I want to know at which pressure the mean nearest-neighbour distance of AlGaBN3 (P3m1) comes to 1.7353 Å, within 0.0005 Å. To find out, I run PBE calculations in VASP. For this question, I am limited to 0, 1.5, 3 and 4.5 GPa.

A run at 4.5 GPa comes first, and it yields 1.7318 Å.

My result is too low at this point. Since pressure usually brings the atoms closer together, the next setting should be 1.5 GPa. It gives 1.7386 Å.

The linear estimate from the last two runs puts the target at about 3.0 GPa. The nearest setting I can use is 3 GPa, and there I get 1.7352 Å.

The result is close enough to the target, so I end the search after three runs.